### Progress on finding the biaxial strain in the (0001) plane that gives CrB2 (P6/mmm) the wanted minimum optical phonon frequency

At what biaxial strain in the (0001) plane does the minimum optical phonon frequency of CrB2 (P6/mmm) come to 399.48 cm⁻¹, within 0.40 cm⁻¹? To answer this, we ran calculations with PET-OMat-S in UPET at a sequence of settings. Only the settings -1.5, 0, +1.5 and +3 % were available for runs, and no values between them have been computed.

Our starting point was 0 %, where the calculation gave 398.46 cm⁻¹. Since the value was below the target and one run alone gave no indication of direction, we tried +3 % next and obtained 388.10 cm⁻¹. Because the last step had led the wrong way, we reversed direction and ran at -1.5 %, obtaining 399.37 cm⁻¹. The result matches the target of 399.48 cm⁻¹ within the tolerance, and with three runs made the search was finished.